The target was a density of states near the Fermi level of 2.058 states/eV per atom, within 0.200 states/eV per atom. The candidates were 10 films that contain tellurium. I calculated one at a time, with LDA in VASP 6.6.1. Earlier calculations give the mean nearest-neighbour distance for each candidate:

\begin{tabular}{lrrr}
\hline
candidate & crystal structure & film & mean nearest-neighbour distance (Å) \\
\hline
La2CeTe3(110) & – & 8 Å, La at the surface & 3.225 \\
PdPTe(010) & Cm & 5.4 Å & 2.404 \\
GaInTe2(11-20) & R-3m & 8.3 Å & 2.775 \\
CeTe(110) & CsCl type & 8.0 Å & 3.192 \\
Bi2TeO2(100) & I4/mmm & 5.9 Å & 2.423 \\
CeY2Te3(110) & – & 8 Å, Y at the surface & 3.175 \\
LuCoTeSe(11-20) & P3m1 & 5.6 Å & 2.443 \\
SmTe(10-10) & NiAs type & 3.8 Å & 3.066 \\
Cr3Te(110) & Fm-3m & 8.3 Å & 2.264 \\
Mg2TeO(001) & – & 8 Å, Te at the surface & 2.367 \\
\hline
\end{tabular}

For films that contain tellurium, earlier results show a clear trend. A larger mean nearest-neighbour distance usually means a higher density of states near the Fermi level. So I picked candidates with that in mind. The first candidate was Bi2TeO2(100). Its density of states near the Fermi level came out at 0.198 states/eV per atom. Too low. Next was GaInTe2(11-20), with a larger mean nearest-neighbour distance of 2.775 Å. The result was 0.355 states/eV per atom. That falls short. A crystal with a larger mean nearest-neighbour distance should help, so I ran CeY2Te3(110), whose mean nearest-neighbour distance is 3.175 Å. It gave 2.119 states/eV per atom. That matches 2.058 states/eV per atom within the tolerance. This is the one. It took three runs.